For TiO2 (I4_1/amd), the density depends on the pressure. Runs with PBEsol in VASP 6.6.1 are used to find where it equals 3.985 g/cm³, within 0.006 g/cm³. Runs are possible at 0, 2, 4 and 6 GPa and at no other setting.

We begin at 0 GPa. The result is 3.896 g/cm³. At this stage the value is too low. Because pressure raises the density, the search moves to 2 GPa. The result is 3.939 g/cm³. A linear estimate from the last two runs puts the target near 4.1 GPa. We run at 4 GPa, the closest available setting, and obtain 3.982 g/cm³. At 4 GPa, the value of 3.982 g/cm³ lies within the tolerance. The search ends after three runs.